The task is to find the biaxial strain in the (0001) plane that brings the maximum atomic spin moment of NaTiBrN (R3m) to 0.646 μB, within 0.007 μB. Each run uses PBEsol in VASP. Runs are possible at -1.5, 0, +1.5 and +3 % only.

The search begins at 0 %, which yields 0.748 μB. That exceeds the target. To learn which way to go, a second run at +1.5 % follows and returns 0.785 μB. The last step went the wrong way, so the next run lies on the other side, at -1.5 %. It gives 0.649 μB. With this result inside the tolerance, the search concludes after three runs.